For WMoS4 (R3m), we vary the biaxial strain in the (0001) plane until the minimum direct gap matches 1.387 eV to within 0.020 eV, calculated with LDA in SIESTA. Before the calculations, each crystal structure was relaxed with PBE+D3(BJ). Calculations are available only at 0, +1, +2 and +3 %.

A first calculation at 0 % returns 1.605 eV. The opening run at the edge of the range produced a value that is too high. With one side excluded, the search continues at +1 %, which yields 1.492 eV. From a straight line through the last two runs, the target lies near +1.9 %. Running at the nearest setting, +2 %, yields 1.384 eV. No further adjustment is required, as this result meets the tolerance.